### Tuning the transverse strain of Co3NiRuSi10 (Cm) by strain along [010] under uniaxial stress

Goal: find the strain along [010] under uniaxial stress that brings the transverse strain of Co3NiRuSi10 (Cm) to −0.34 %, give or take 0.07 %. Method: PBEsol, code: the unnamed code. Calculations can be done at -2, -1, +1 and +2 %, and at no other setting.

At −2 % the result is 0.73 %.

The current result is too high. It helps to recall that a crystal that is stretched in one direction usually shrinks across it. Following that, we moved to −1 %, with a result of 0.36 %.

Drawing a straight line through the last two points puts the target near +0.9 %. So we go to +1 %, which gives −0.34 %.

That is close enough to −0.34 % to count, so the search ends after three runs.